## Searching films with (0001) faces for a given surface energy

Which of 9 films with (0001) faces has a surface energy of 1.2 J/m², to within 0.1 J/m²? The surface energy is calculated with LDA in the unnamed plane-wave code, one candidate at a time. Earlier calculations give the mean nearest-neighbour distance of each candidate, as listed below.

```
candidate,crystal structure,film,mean nearest-neighbour distance (Å)
Co(0001),hcp,6.0 Å,2.383
Te(0001),P3_121,17.9 Å,3.028
Ru3Mo(0001),P6_3/mmc,12.9 Å,2.561
Ti2O3(0001),R-3c,9.2 Å,1.908
ScInO3(0001),R-3,18.9 Å,2.044
MoSn2(0001),P6_222,7.4 Å,2.774
Ag(0001),P6_3/mmc,16.5 Å,2.816
InMo3Se3(0001),P6_3/m,6.7 Å,2.613
GeO2(0001),P3_121,5.6 Å,1.688
```

Among films with (0001) faces, a larger mean nearest-neighbour distance has mostly gone with a lower surface energy in earlier results. The search uses this as a guide, within films with (0001) faces.

For MoSn2(0001), the first candidate, the surface energy is 1.4 J/m². That is too high, so next comes a crystal with a larger mean nearest-neighbour distance: Ag(0001), at 2.816 Å. It gives 1.1 J/m². The crystal matches the target of 1.2 J/m², so no further crystals need checking.